Volume per atom of VMoSe2S2 (P3m1) as a function of biaxial strain in the (0001) plane

Search over biaxial strain in the (0001) plane for VMoSe2S2 (P3m1). Target volume per atom: 17.734 Å³ ± 0.070 Å³. Method PBE+D3(BJ), program VASP. We can compute at -2.4, -1.2, 0, +1.2 and +2.4 %, and at no setting in between.

At 0 % the result is 18.097 Å³.

Current result: too high. Because stretching a crystal usually gives it more volume, -1.2 % is the setting to try next. The run gives 17.758 Å³. Close enough to the target of 17.734 Å³. Search finished.